At which pressure does the density of LuScSi2O7 (C2) reach 4.93 g/cm³, within 0.01 g/cm³? We answer this with r2SCAN calculations in VASP 6.6.1. The setting can take the values 0, 2, 4 and 8 GPa, and runs at intermediate settings are not possible.

We start at 4 GPa and obtain 4.99 g/cm³. The current result is too high, and pressure raises the density. The search accordingly continues with 0 GPa and obtains 4.87 g/cm³. Drawing a straight line through the last two points gives about 2.0 GPa. The nearest setting we can use, 2 GPa, yields 4.93 g/cm³. That meets the target of 4.93 g/cm³ within the tolerance. The search ends after three runs.